Screening crystals that contain cadmium by band gap

Looking for a band gap of 0.204 eV within 0.040 eV among 11 crystals that contain cadmium, calculating one candidate at a time with optB88-vdW in VASP 6.6.1. All geometries had been relaxed with r2SCAN before this step.

For guidance, the mean atomic mass of each candidate, already known:

| candidate | structure | mean atomic mass (u) |
|---|---|---|
| SrCaCd4Sb4 | C2/m | 106.44 |
| CdAu2GeTe4 | I-42m | 136.17 |
| ZnCdTe2 | Pmc2_1 | 108.25 |
| CdSe | zinc blende | 95.69 |
| MgCdGeSnO6 | R3 | 42.40 |
| Cd2AgCCl | Imma | 76.03 |
| CdCu2SnTe4 | I-42m | 108.58 |
| CdAu2SnTe4 | I-42m | 141.93 |
| Zn2Cd3Te5 | R3m | 110.60 |
| Cd3Se2S | Cc | 87.87 |
| CdAu2SiTe4 | I-42m | 130.60 |

The choice is guided by earlier results for crystals that contain cadmium, where a higher mean atomic mass mostly came with a smaller band gap.

Starting with MgCdGeSnO6: 1.717 eV. Since the value exceeds the target, the next candidate is CdAu2SiTe4, whose mean atomic mass is higher at 130.60 u. Its result is 0.000 eV. The linear estimate points to a mean atomic mass of about 120.12 u. Closest among the rest is Zn2Cd3Te5, with 110.60 u. Result: 0.557 eV. Wrapping up the search here. None of the candidates we haven't tried has a mean atomic mass between 110.60 u and 130.60 u, which is where the results so far and the guiding rule say the wanted crystal should be. CdAu2SiTe4 came closest with 0.000 eV.